The aim was to find, among 13 crystals of space group R3m, a crystal whose effective electron mass equals 1.4 mₑ to within 0.1 mₑ. Each candidate was calculated in turn using r2SCAN in VASP.

Prior calculations have established the minimum direct gap of all the candidates, and we summarise them as follows.

| candidate | minimum direct gap (eV) |
|---|---|
| Cs3RbLi2In2Cl12 | 3.989 |
| CsClO3 | 5.851 |
| IrHS2 | 1.768 |
| ZnS | 2.748 |
| Cs3RbLi2In2F12 | 6.304 |
| Mg5Te3Se2 | 2.421 |
| MgCd3Se2S2 | 1.357 |
| Cs3RbLi2In2Br12 | 2.751 |
| Zn2TeSe | 1.039 |
| Ga7As5P2 | 1.223 |
| ZnHg2PbSe4 | 0.407 |
| Al2O3 | 5.085 |
| Y2Sc2InN5 | 1.688 |

Earlier data for crystals of space group R3m suggest that the minimum direct gap and the effective electron mass vary together: where the minimum direct gap is larger, the effective electron mass is mostly larger as well. The choice of candidates followed this pattern. The initial candidate was Zn2TeSe, whose effective electron mass came out at 0.1 mₑ. To raise the value, a candidate with a larger minimum direct gap was selected. CsClO3, with 5.851 eV, gave 1.4 mₑ. As the value lies within the tolerance, this is the crystal sought, found after two runs.